On the biaxial strain in the (001) plane required for a given mean nearest-neighbour distance of Zr6TiGeO16 (C2)

For Zr6TiGeO16 (C2), the biaxial strain in the (001) plane is sought at which the mean nearest-neighbour distance comes to 1.9454 Å, within 0.0008 Å. Each run is a calculation with r2SCAN in VASP 6.6.1. The set of settings at which calculations were possible is limited to -3.6, -2.4, -1.2 and 0 %.

The first calculation, at 0 %, gives 1.9619 Å. At this stage the result is too high. It is known that stretching a crystal usually moves its atoms apart, and the search therefore moves to −1.2 %. This setting gives 1.9574 Å. Drawing a straight line through the two most recent results suggests about −4.4 %. The run is therefore made at −3.6 %, the nearest available setting, and yields 1.9456 Å. With this result inside the tolerance, the search is complete after three runs.